The question is which biaxial strain in the (0001) plane gives LiNbF6 (R-3) a density of 3.09 g/cm³, within 0.01 g/cm³. It was answered by calculations with PBEsol in VASP. Calculations are available only at the following settings: -3, -2, -1 and 0 %.

At 0 %, the starting point, the result is 2.98 g/cm³.

The value so far is too low. Since stretching a crystal usually lowers its density, the next setting to try is -1 %, which gives 3.03 g/cm³.

A straight-line estimate through the last two runs lands at about -2.2 %. Since -2 % is the nearest available setting, that was run next, giving 3.09 g/cm³.

This is within the tolerance of the target, so the search stops here after three runs.